This entry seeks, among 9 crystals of two elements, one with a longitudinal speed of sound of 5.04 km/s, within 0.10 km/s. The longitudinal speed of sound is calculated for one candidate at a time with LDA in SIESTA.

Below, the mean nearest-neighbour distance of each candidate is given as found in earlier calculations.

| candidate | structure | mean nearest-neighbour distance (Å) |
|---|---|---|
| TiS2 | Pa-3 | 2.4215 |
| RuSb2 | Pnnm | 2.6170 |
| PtW3 | Cu3Au type | 2.7766 |
| AgAu3 | Cu3Au type | 2.8639 |
| Mg2Pb | antifluorite | 2.9386 |
| ZrRu | CsCl type | 2.7839 |
| SiSn | P3m1 | 2.5461 |
| TaN | rock salt | 2.1741 |
| AlCo | CsCl type | 2.4196 |

In earlier results for crystals of two elements, crystals whose mean nearest-neighbour distance is larger mostly had a lower longitudinal speed of sound. The search follows this rule within the family. TaN comes first. Its longitudinal speed of sound is 5.88 km/s. With the result too high, AlCo is chosen for its larger mean nearest-neighbour distance of 2.4196 Å. It returns 7.57 km/s. The rule of thumb fails for AlCo, whose result moved away from the target. The search continues with this in mind, as mean nearest-neighbour distance is not all that matters. Since the result exceeds the target, AgAu3 follows, its mean nearest-neighbour distance being larger at 2.8639 Å. The result is 3.52 km/s. A straight line through the last two results puts the target at a mean nearest-neighbour distance of about 2.6972 Å. Of the remaining candidates, PtW3 comes nearest (2.7766 Å) and gives 5.11 km/s. That value meets the target of 5.04 km/s, so this crystal is the one looked for.